This entry records a search among 11 crystals that contain gallium for one with a minimum direct gap of 1.7 eV, within 0.2 eV. Candidates are calculated one after another with PBE0@PBE, using GPAW 26.7.0. The geometries come from an earlier relaxation with LDA. Each candidate's mean atomic mass is available beforehand and is given in the table.

```
candidate,structure,mean atomic mass (u)
GaInP2,P3m1,61.62
Lu2AlGaO6,P-6m2,54.26
Zn2Al3GaO8,Cm,29.24
MgGa2O4,spinel,32.54
Al5GaN6,P31m,24.06
Al2GaP3,P3m1,36.10
Ga2InN3,P3m1,49.38
GaP,zinc blende,50.35
GaN,zinc blende,41.87
Ga7InN8,P3m1,44.68
GaSb,zinc blende,95.74
```

Earlier results for crystals that contain gallium show that those with a higher mean atomic mass mostly have a smaller minimum direct gap, which guides the choice of candidate.

GaP is tried first and gives 3.7 eV. This is too high, so a crystal with a higher mean atomic mass is tried next: GaInP2, whose mean atomic mass is 61.62 u. It gives 2.2 eV. The value is above the target. The next candidate has a higher mean atomic mass: GaSb, at 95.74 u, which gives 1.6 eV. This is the crystal that matches 1.7 eV, so the search finishes here.